Search among crystals that contain germanium for a given band gap

Target for this search: a band gap of 0.65 eV, within 0.06 eV, among 9 crystals that contain germanium. The candidates are calculated one by one with HSEsol in VASP. All calculations start from geometries relaxed with rev-vdW-DF2. The mean atomic mass is already known for every candidate and is listed below.

```
candidate   structure  mean atomic mass (u)
ScGaGe2Te5       P3m1                   100
GeS               R3m                    52
Sc2Ge2Se5       P-3m1                    70
In3GeSbSe7       P3m1                    91
GeSe             Ibam                    76
InGe2BiSe5       P3m1                    96
Ge2PBr         Pmn2_1                    64
GeSnO2         Pmn2_1                    56
AlGe2SbSe5       P3m1                    77
```

For crystals that contain germanium, previous results indicate that the band gap is mostly smaller when the mean atomic mass is higher. This is used to order the candidates.

The search began with GeSnO2. Its band gap came out as 2.01 eV.

Too high. Following the rule of thumb, In3GeSbSe7 was chosen next for its higher mean atomic mass of 91 u, and it gave 0.25 eV.

Too low. Following the rule of thumb, AlGe2SbSe5 was chosen next for its lower mean atomic mass of 77 u, and it gave 0.62 eV.

This identifies the crystal in question, and no further candidates were examined.